Out of 13 crystals that contain aluminium, we look for one with a volume per atom of 11.62 Å³, within 0.70 Å³, and compute the volume per atom one candidate at a time with PET-MAD-S 1.6 in UPET.

The table gives the mean atomic mass of each candidate, which we know from the start:

| candidate | mean atomic mass (u) |
|---|---|
| Al4GaInN6 (P3m1) | 31.38 |
| Sc2Ta2Al3 (P6/mmm) | 76.11 |
| Al3Ni2 (P-3m1) | 39.67 |
| KAlF4 (P4/mbm) | 23.68 |
| AlAuSe2 (P3m1) | 95.47 |
| Al12SbAs9P2 (Pm) | 49.24 |
| Al2In2Sb3P (Pmm2) | 84.98 |
| Al2In4Sb3As3 (Cm) | 91.94 |
| Al2Ga3Sb3As2 (R3m) | 77.83 |
| Al2GaIn3As4P2 (P1) | 69.15 |
| LuAlIn2 (P4/mmm) | 107.90 |
| Al5As3P2 (I-4m2) | 42.16 |
| AlCdS2F (P4/mmm) | 44.50 |

Here the mean atomic mass helps us. For crystals that contain aluminium, earlier results show that a higher mean atomic mass mostly means a larger volume per atom, so we pick candidates accordingly. We start with Al2Ga3Sb3As2, and its volume per atom comes out at 26.41 Å³. Since we're above the target, we try Al4GaInN6, with its lower mean atomic mass of 31.38 u. It gives 11.40 Å³. So this is the crystal we are looking for, and we stop after two runs.